## Share of Cl replaced by Br and the volume per atom of LiH2ClO (Cmcm)

PBEsol calculations in ABINIT 10.8.3 locate the share of Cl replaced by Br that gives LiH2ClO (Cmcm) a volume per atom of 11.9 Å³, within 0.1 Å³. The available runs cover 0, 25, 50, 75 and 100 % and no settings in between.

At 25 %, the first run yields 11.2 Å³.

The value falls short of the target. A single run gives no direction, so we try 0 % next and get 10.8 Å³.

The linear estimate from the last two runs puts the target near 69 %. We run the closest setting, 75 %, and get 11.9 Å³.

That result meets the tolerance, and the search ends after three runs.